Finding the biaxial strain in the (11-20) plane that gives YAl3Ga2N6 (P3m1) a specified minimum direct gap

The task is to find the biaxial strain in the (11-20) plane at which the minimum direct gap of YAl3Ga2N6 (P3m1) reaches 1.916 eV, within 0.020 eV. This is answered by calculations with PBE in VASP. Runs are possible at 0, +1, +2 and +3 %, and at no intermediate or other setting.

Starting at 0 %, the calculation gives 2.222 eV.

The first run, at the extreme setting, gave a value that was too high, which leaves only one direction open. The run at +2 % comes next and yields 1.906 eV.

This is within the tolerance, and the search ends here.